We searched among 10 crystals of space group R-3m that contain selenium for one with an elastic constant C33 of 41.71 GPa, within 3.00 GPa, calculating the elastic constant C33 with MACE-MPA-0+D3(BJ) in MACE 0.3.16 for one candidate at a time.

Values of the volume per atom for all candidates are available from earlier calculations and are listed below.

| candidate | volume per atom (Å³) |
|---|---|
| Mg2TeSe | 22.47 |
| MgAl2Se2S2 | 22.18 |
| MnBi2Te2Se2 | 27.89 |
| NaTlSe2 | 24.64 |
| Bi3SbSe6 | 27.79 |
| Sn2SeS3 | 23.49 |
| P2Te2Se | 23.22 |
| Bi2Se3 | 28.29 |
| Sc2Se3 | 23.02 |
| As2Te2Se | 26.38 |

Among crystals of space group R-3m that contain selenium, earlier results indicate that a larger volume per atom is mostly accompanied by a lower elastic constant C33. This relation was used to select the next candidate.

The search started with MnBi2Te2Se2, whose elastic constant C33 comes out as 62.40 GPa.

The value exceeds the target, and we therefore selected Bi2Se3, whose volume per atom of 28.29 Å³ is larger. Its calculation gives 40.52 GPa.

This candidate is accordingly the crystal in question, which brought the search to an end.